The task is to pick out, from 15 crystals of space group P2_1/c, one that has a Debye temperature of 120 K within 10 K. We calculate the Debye temperature for a single candidate at a time with SevenNet-0, run in SevenNet.

Before we start, it helps to look at what earlier calculations tell us. The following table gives the mean nearest-neighbour distance for each candidate.

| candidate | mean nearest-neighbour distance (Å) |
|---|---|
| TaRuO4 | 2.009 |
| Rh2SiGe | 2.451 |
| LuScAl2S6 | 2.387 |
| Na2CuSi2O6 | 1.779 |
| HfNbO4 | 2.078 |
| BiSbO4 | 2.013 |
| HfTaO4 | 2.060 |
| SrLa2SnO6 | 2.196 |
| ScTaO4 | 1.967 |
| CaMgTe4 | 2.868 |
| TiTaO4 | 2.009 |
| SrMgO4 | 1.758 |
| LuScAl2Se6 | 2.535 |
| MgCoTe4 | 2.647 |
| Sr2HfNbO6 | 2.172 |

Earlier work on crystals of space group P2_1/c shows a trend that helps here, since a larger mean nearest-neighbour distance tends to come with a lower Debye temperature. Following this trend, we can pick the next candidate more sensibly.

For LuScAl2Se6, the first candidate, the result is 240 K. To bring the value down toward the target, we pick a crystal with a larger mean nearest-neighbour distance, namely CaMgTe4 with 2.868 Å. It yields 118 K. So this is the crystal we were looking for, with a result close enough to 120 K. The search took two runs.